To find which of 14 crystals of space group Pm has a density of 5.68 g/cm³ within 0.30 g/cm³, candidates are calculated singly with PBE in GPAW 26.7.0.

Below, each candidate is listed with its known mean atomic mass.

```
candidate     mean atomic mass (u)
Mn2ZnCdSe4                      75
Hf4W2C3N3                       97
Cd3HgSe3S                      101
Ge2Pb5C                        149
Zn2Hg2SeS3                      88
Zn3GeTeSe2S                     73
Ni2Pt2Si3Ge                     83
Ni3RuSi2Ge2                     60
ZnSnO2                          54
ScVSiGe                         49
AlGa6InAs8                      72
Ta2PtWSi2Ge2                   118
ZrNb3Si4                        60
Ti3MoSi4                        44
```

Earlier data on crystals of space group Pm show that the density is mostly higher where the mean atomic mass is higher. This holds for crystals of space group Pm and directs the search. First, ZrNb3Si4 is calculated: 6.24 g/cm³. Too high, so the search moves to a lower mean atomic mass. ZnSnO2, with 54 u, gives 5.74 g/cm³. This is the crystal that was looked for, and the search ends.